This section determines the thickness of a film with (010) faces at which the electron affinity of Na2CdSnSe4 (C2/m) reaches 3.834 eV, within 0.030 eV. The question is answered by calculations with PBEsol in GPAW. Results can be obtained at 4, 6, 8 and 9.9 Å, and at no other settings.

The search begins at 4 Å, where the result is 3.549 eV. A result below the target at the outermost setting leaves only one direction open for the search. The calculation proceeds to 6 Å, which gives 3.834 eV. This agrees with the target within the tolerance, so no further calculation is required.